Which of 14 crystals that contain sodium has a bulk modulus of 40 GPa, within 1 GPa? Candidates are calculated one by one with PET-OMat-S in UPET. For each candidate, volume per atom is already known from earlier calculations:

| candidate | structure | volume per atom (Å³) |
|---|---|---|
| NaVH3O | P-1 | 10.95 |
| CsNaAu2 | P4/mmm | 31.11 |
| KNaGe7 | P3m1 | 22.56 |
| NaLaSn2S6 | P4/mmm | 25.27 |
| Na9Ga4 | Cmcm | 26.85 |
| NaAuSe | P4/nmm | 22.04 |
| Na2NiAs2 | Cmcm | 21.25 |
| Na2CaIN | P4/mmm | 23.39 |
| NaCoF4 | Cmmm | 13.15 |
| Na3BiO4 | I-42m | 17.77 |
| Na2Au2GePb | Cm | 23.65 |
| Na2SnPb | P6_3/mmc | 31.07 |
| Na6MnCl8 | Fm-3m | 24.23 |
| KNa2Sb | Heusler | 29.78 |

Earlier results for crystals that contain sodium show that a larger volume per atom mostly comes with a lower bulk modulus. This guides the choice of candidate.

1. First candidate: Na2CaIN. Bulk modulus: 32 GPa.
2. The result is below target, so Na3BiO4, with a smaller volume per atom of 17.77 Å³, is next. It gives 40 GPa.

That matches the target of 40 GPa, so this crystal is the answer. Search closed after two runs.